Among 8 crystals of space group P4/mmm, we want one with a net spin moment per atom of 0.32 μB, accepting a deviation of up to 0.06 μB. The candidates are run one by one with MS2 in VASP. Before these calculations, the structures had already been relaxed with PBE. Below are the values of density of states near the Fermi level for all candidates, as obtained in earlier calculations.

| candidate | DOS within 0.2 eV of the Fermi level (states/eV per atom) |
|---|---|
| FeNi | 0.64 |
| Mn6GeSn | 0.66 |
| K2FeCuF6 | 0.26 |
| TiNbPb2O6 | 0.25 |
| K2FeCuBr6 | 0.24 |
| Ba2TaFeO6 | 0.17 |
| Al2CoNi | 0.27 |
| Mn6GePb | 0.61 |

Earlier results for crystals of space group P4/mmm show that those with a higher density of states near the Fermi level mostly have a larger net spin moment per atom. We use this to guide the choice of candidates. Our first calculation was for Mn6GeSn. Its net spin moment per atom is 1.71 μB. Since the value is too high, we picked Al2CoNi, which has a lower density of states near the Fermi level of 0.27 states/eV per atom. The result is 0.27 μB. This is within the tolerance, so this crystal is the one sought.